Searching films that contain gallium for a given ionisation energy

Target: an ionisation energy of 4.85 eV, within 0.09 eV. Candidates: 16 films that contain gallium. Method: LDA in VASP, one calculation at a time. The crystal structures were relaxed beforehand with a different method, PBE. From earlier calculations, the band gap is known for every candidate. It is listed below.

```
candidate           crystal structure    film  band gap (eV)
AlGa2As3(100)                   I-4m2  10.2 Å           0.76
Al3GaInAs5(11-20)                 R3m   6.2 Å           0.35
CaAl2GaAs(11-20)                 P3m1   4.2 Å           0.64
GaInN2(010)                    Pmc2_1   5.9 Å           0.84
AlGaO3(0001)                      R-3  13.4 Å           3.46
AlGa4P5(100)                    I-4m2   7.8 Å           1.19
Al3Ga2SbAs4(11-20)                R3m   8.3 Å           0.92
Ga3Sb2As(010)                    Imm2  12.9 Å           0.23
GaAlN2(11-20)                    P3m1   9.5 Å           2.17
LiGaSe2(11-20)                    R3m   8.1 Å           1.20
ScGaO3(001)                      C2/m  11.7 Å           2.36
GaN(110)                  zinc blende   8.0 Å           1.35
GaAlSb2(11-20)                    R3m   8.8 Å           0.67
GaP(110)                  zinc blende   9.7 Å           0.93
Ga2O3(100)                       C2/m  12.1 Å           1.89
GaAs(110)                 zinc blende  16.3 Å           0.55
```

Earlier data on films that contain gallium help here. Those with a larger band gap tend to have a higher ionisation energy. So the band gap points to the next candidate.

The first candidate is GaInN2(010). Its ionisation energy comes out at 5.51 eV.

Since the result is too high, the next candidate has a smaller band gap. This is Ga3Sb2As(010), with 0.23 eV. Its result: 4.76 eV.

The result is within the tolerance. The search ends with this crystal.